The biaxial strain in the (001) plane is sought at which the in-plane stress of ScNbPb2O6 (Amm2) comes to -5.787 GPa, to within 0.500 GPa. Runs use PBEsol with VASP. The answer is limited to the computed settings, which are -2, -1, +1 and +2 %.

At +2 %, the starting point, the result is 4.720 GPa. The last result is too high. As more stretching needs more tensile stress, the next candidate is -1 %, whose run gives -2.633 GPa. Drawing a straight line through the last two runs puts the target near -2.3 %. The closest available setting is -2 %, which gives -5.444 GPa. The result meets the target of -5.787 GPa within the tolerance. The search is complete.